Finding the biaxial strain in the (11-20) plane that gives SiO2 (P6_222) its wanted minimum direct gap

For SiO2 (P6_222), we search for the biaxial strain in the (11-20) plane that yields a minimum direct gap of 7.676 eV within 0.010 eV, running HSE06 calculations in VASP 6.6.1. Before these calculations, the crystal structures had been relaxed with LDA. Only the settings 0, +1, +2 and +3 % enter the calculations, so the answer must come from among them.

The first run, at +3 %, gives 7.460 eV. Because the opening run already sits at the end of the range and falls short of the target, the search can only continue in one direction. The next run uses +1 % and yields 7.679 eV. This is within the tolerance of the target value, so the search ends. Between the runs, an interpolation places the exact value of 7.676 eV at about +1.03 %.